Selecting from crystals of two elements by density

This workflow searches 14 crystals of two elements for one whose density equals 4.7 g/cm³ to within 0.3 g/cm³, calculating candidates one after another with PBEsol in GPAW. Already known for every candidate, the mean atomic mass is given in the following table.

| candidate | structure | mean atomic mass (u) |
|---|---|---|
| Cu2Si | P4/nmm | 51.73 |
| TiGa3 | I4/mmm | 64.26 |
| Si3C | C2/m | 24.07 |
| TeSe2 | C2 | 95.18 |
| TaGe2 | I4/mmm | 108.74 |
| NaH | P6_3/mmc | 12.00 |
| TiTa | Cmmm | 114.41 |
| Mg5Ag3 | Amm2 | 55.64 |
| InF | CsCl type | 66.91 |
| Sr3P4 | Fdd2 | 55.25 |
| Nb5As6 | P6_3/mcm | 83.10 |
| SrCd | CsCl type | 100.02 |
| Au3W | Fm-3m | 193.69 |
| Ge5Sn3 | P-43m | 89.91 |

Since, among crystals of two elements, the density has mostly been higher where the mean atomic mass is higher, the workflow takes this into account when choosing the next candidate.

For TeSe2, the first crystal calculated, the density is 6.1 g/cm³. This is too high, so the next candidate should have a lower mean atomic mass. The choice is Ge5Sn3, whose mean atomic mass is 89.91 u, and it gives 5.5 g/cm³. Since the result lies above the target, a crystal with a lower mean atomic mass is taken next: Nb5As6, at 83.10 u, which gives 7.6 g/cm³. Against the rule of thumb, the result for Nb5As6 lies further from the target than before, so the mean atomic mass does not account for everything. The search proceeds. With the last result too high, Sr3P4 is chosen next for its lower mean atomic mass of 55.25 u. Its calculation gives 3.6 g/cm³. A linear estimate based on the last two results points to a mean atomic mass of about 62.91 u, so TiGa3, whose mean atomic mass of 64.26 u is nearest among those left, is calculated next. It gives 7.0 g/cm³. This is too high, so the next candidate should have a lower mean atomic mass. The choice is Mg5Ag3, whose mean atomic mass is 55.64 u, and it gives 4.9 g/cm³. The result matches the target of 4.7 g/cm³ within the tolerance, so the search stops with this crystal.